To find, among 8 crystals of the Cu3Au type that contain tin, the one with a maximum zone-centre phonon frequency without LO shift of 182.42 cm⁻¹, within 3.00 cm⁻¹, I calculated the candidates one by one using PET-MAD-S 1.6 in UPET. The table below lists the mean atomic mass of each candidate, which was already known.

```json
[
  {"candidate": "YSn3", "mean atomic mass (u)": 111.26},
  {"candidate": "LaSn3", "mean atomic mass (u)": 123.76},
  {"candidate": "AgSn3", "mean atomic mass (u)": 116.00},
  {"candidate": "SrSn3", "mean atomic mass (u)": 110.94},
  {"candidate": "AuSn3", "mean atomic mass (u)": 138.28},
  {"candidate": "InSn3", "mean atomic mass (u)": 117.74},
  {"candidate": "CaSn3", "mean atomic mass (u)": 99.05},
  {"candidate": "NaSn3", "mean atomic mass (u)": 94.78}
]
```

Among crystals of the Cu3Au type that contain tin, a higher mean atomic mass has mostly gone with a lower maximum zone-centre phonon frequency without LO shift in earlier results, which helped decide which candidate to try.

For LaSn3, the first one I calculated, the result was 127.17 cm⁻¹. Since the result was below the target, I moved to NaSn3, with a lower mean atomic mass of 94.78 u, and got 180.53 cm⁻¹. This time the result was 180.53 cm⁻¹ for NaSn3, close enough to 182.42 cm⁻¹, and two runs had been enough.